This section looks for the biaxial strain in the (0001) plane at which the in-plane stress of MnB2 (P6/mmm) is −7.82 GPa, within 1.00 GPa. All runs use SevenNet-l3i5 in SevenNet. The accessible settings are limited to -3, -1.5, +1.5 and +3 %, and no intermediate values can be run.

The first run, at −3 %, gives −16.37 GPa.
It is known that more stretching needs more tensile stress. With the current value too low, the search moves to −1.5 %, and the run returns −7.38 GPa.
This is within the tolerance of the target, and the search ends.
For exactly −7.82 GPa, interpolation between runs gives about −1.57 %.